This memo sets out a search among 9 films with (010) faces for an ionisation energy of 4.583 eV within 0.100 eV, calculating one candidate at a time with HSE06@PBE in GPAW. The crystal structures were relaxed beforehand with r2SCAN. Values of band gap from earlier calculations are available for all candidates and are given here.

<table>
<tr><th>candidate</th><th>crystal structure</th><th>film</th><th>band gap (eV)</th></tr>
<tr><td>AlGaS3(010)</td><td>Cc</td><td>9.6 Å</td><td>3.12</td></tr>
<tr><td>LaTaO4(010)</td><td>P2/c</td><td>17.0 Å</td><td>5.91</td></tr>
<tr><td>InAgS2(010)</td><td>Pna2_1</td><td>8.2 Å</td><td>2.32</td></tr>
<tr><td>Na3PN2O6(010)</td><td>Imm2</td><td>15.7 Å</td><td>4.16</td></tr>
<tr><td>Al2In3As3P2(010)</td><td>Cm</td><td>6.2 Å</td><td>1.24</td></tr>
<tr><td>SrCaZn4P4(010)</td><td>C2/m</td><td>6.0 Å</td><td>1.55</td></tr>
<tr><td>Ga2InAs3(010)</td><td>Cmc2_1</td><td>3.5 Å</td><td>2.33</td></tr>
<tr><td>Si3Sn(010)</td><td>Fmm2</td><td>19.3 Å, H-capped</td><td>0.91</td></tr>
<tr><td>PbSO3(010)</td><td>P2_1/m</td><td>8.0 Å</td><td>3.65</td></tr>
</table>

Among films with (010) faces, a larger band gap has generally gone with a higher ionisation energy in earlier results, and the search is steered accordingly.

1. Starting with Al2In3As3P2(010), the ionisation energy comes out at 5.685 eV.
2. Being too high, this points towards a smaller band gap. The candidate Si3Sn(010), with a band gap of 0.91 eV, gives 4.591 eV.

That matches the target of 4.583 eV, so this is the crystal being looked for.